Target surface energy within a group of films with (11-20) faces

This entry searches 13 films with (11-20) faces for one with a surface energy of 1.984 J/m², within 0.070 J/m². Candidates are calculated one by one with PBE in VASP 6.6.1.

The table below gives the mean nearest-neighbour distance of every candidate. These values come from earlier calculations.

```
candidate           crystal structure   film  mean nearest-neighbour distance (Å)
Mg2SeS(11-20)                     R3m  6.2 Å                                 2.44
HfTiC2(11-20)                    R-3m  8.0 Å                                 2.15
Cd2AsBr(11-20)                   P3m1  9.0 Å                                 2.63
MgHg4S5(11-20)                    R3m  8.4 Å                                 2.48
ZnCdHgSe3(11-20)                 P3m1  6.4 Å                                 2.54
AgSbTe2(11-20)                   R-3m  6.5 Å                                 2.92
Y2ScAlN4(11-20)                   R3m  8.2 Å                                 2.13
ScGaO3(11-20)                     R-3  5.2 Å                                 1.94
Zn2SeS(11-20)                     R3m  4.0 Å                                 2.31
WSiC2(11-20)                      R3m  6.2 Å                                 1.88
Sn2Pb3Se3S2(11-20)               R-3m  6.4 Å                                 2.73
Hg2TeSe(11-20)                    R3m  9.1 Å                                 2.69
CuAgCl2(11-20)                   P3m1  3.9 Å                                 2.28
```

For films with (11-20) faces, earlier results indicate that the surface energy is mostly lower where the mean nearest-neighbour distance is larger. The search uses this to decide which candidate to try. Starting with Zn2SeS(11-20) gives a surface energy of 0.253 J/m². That is too low. So the next candidate has a smaller mean nearest-neighbour distance: ScGaO3(11-20), with 1.94 Å. It gives 1.221 J/m². Too low. Next is a crystal with a smaller mean nearest-neighbour distance, WSiC2(11-20) at 1.88 Å. Result: 1.926 J/m². This crystal meets the target. Done.